### Adjustment of biaxial strain in the (0001) plane to a target volume per atom in ScInN2 (R-3m)

The target is a volume per atom of 11.606 Å³ for ScInN2 (R-3m), with a tolerance of 0.020 Å³. The biaxial strain in the (0001) plane is varied between runs, each calculated with PBEsol in VASP. At settings other than -2.4, -1.6, -0.8 and 0 %, no runs could be done.

Starting at 0 %, one obtains 11.881 Å³. The current result is too high, and stretching a crystal usually gives it more volume. This fixes the side on which the next setting is chosen. At -0.8 % the calculation gives 11.745 Å³. A straight line through the last two runs reaches the target at about -1.62 %. The nearest available setting is -1.6 %, which gives 11.610 Å³. The deviation from the target is now within the tolerance, and the search is concluded.